This section searches for the pressure at which Ta2O5 (Pmmn) has a lattice parameter a of 3.8434 Å, within 0.0030 Å. The runs use PBE in SIESTA. No values are stored for settings other than 0, 3, 6 and 12 GPa.

A first calculation at 6 GPa yields 3.8291 Å. So far the result is too low, and pressure usually shortens the lattice parameters. This points to 0 GPa as the next setting. It gives 3.8605 Å.

A linear estimate from the previous two runs gives about 3.3 GPa. Next comes 3 GPa, the nearest available setting, with 3.8440 Å. With 3.8440 Å at 3 GPa, the target of 3.8434 Å is met, and the search ends after three runs.